Picking a crystal with a set surface energy from films with (101) faces

The question is which of 10 films with (101) faces has a surface energy of 0.8 J/m², within 0.1 J/m². The surface energy is calculated with PBEsol in SIESTA, one candidate at a time. Earlier calculations give the mean nearest-neighbour distance of every candidate, listed below.

| candidate | crystal structure | film | mean nearest-neighbour distance (Å) |
|---|---|---|---|
| CuO(101) | P4_2/mmc | 7.7 Å | 1.866 |
| KFe2As2(101) | I4/mmm | 7.1 Å | 2.511 |
| Cr2In(101) | I4/mmm | 8.6 Å | 2.372 |
| TiCu(101) | P4/nmm | 8.3 Å | 2.537 |
| PdPb2(101) | I4/mcm | 11.1 Å | 2.863 |
| PtO(101) | P4_2/mmc | 10.7 Å | 2.005 |
| BaZn2As2(101) | I4/mmm | 7.8 Å | 2.652 |
| BaRh2As2(101) | I4/mmm | 11.5 Å | 2.585 |
| Ba2Mg(101) | I4/mcm | 5.6 Å | 3.459 |
| FeNi(101) | P4/mmm | 12.1 Å | 2.443 |

To pick the next candidate, it helps that earlier results for films with (101) faces show the surface energy mostly falling as the mean nearest-neighbour distance rises: a larger mean nearest-neighbour distance tends to mean a lower surface energy.

1. A first run on BaRh2As2(101) yields 1.0 J/m².
2. To bring the value down, BaZn2As2(101) is next, as its mean nearest-neighbour distance is larger (2.652 Å). The result is 0.8 J/m².

Close enough: this is the crystal that was wanted.